The question was which of 13 films that contain sulfur would give an ionisation energy of 6.15 eV, with a tolerance of 0.10 eV. Candidates were calculated one after the other with PBE+D3 in SIESTA. The geometries came from an earlier relaxation with PBEsol.

Earlier calculations had given the band gap for every candidate. The values were as follows.

| candidate | crystal structure | film | band gap (eV) |
|---|---|---|---|
| Cd5Te4S(11-20) | R3m | 4.5 Å | 2.310 |
| Hg5Te4S(100) | Imm2 | 9.1 Å | 1.025 |
| MgCdTeS(11-20) | P3m1 | 6.5 Å | 2.265 |
| Mg5SeS4(11-20) | R3m | 6.0 Å | 3.012 |
| Rb2S(010) | Pnma | 7.6 Å | 1.620 |
| Mg2Cd2HgS5(11-20) | R3m | 8.2 Å | 2.074 |
| Zn5Se2S3(11-20) | R3m | 3.9 Å | 3.368 |
| MgHg4S5(100) | I-4m2 | 6.2 Å | 1.293 |
| MgZn3SeS3(010) | Cm | 7.8 Å | 3.009 |
| MgZn3HgS5(11-20) | R3m | 7.8 Å | 2.270 |
| MgCd4Se4S(100) | Imm2 | 6.4 Å | 1.727 |
| ZnCd3Se2S2(11-20) | R3m | 4.1 Å | 2.443 |
| LiCuS(101) | P4_2/mmc | 9.5 Å | 1.116 |

Earlier results for films that contain sulfur showed that those with a larger band gap mostly had a higher ionisation energy, and this guided the choice of candidates.

First, MgZn3HgS5(11-20) was calculated, giving an ionisation energy of 5.94 eV.

Because the last result was too low, ZnCd3Se2S2(11-20), with a larger band gap of 2.443 eV, was calculated next and gave 5.94 eV.

Since the value was too low, the next candidate had a larger band gap. This was MgZn3SeS3(010), with a band gap of 3.009 eV, and it gave 6.21 eV.

That result matched 6.15 eV within the tolerance, so the search stopped after three runs.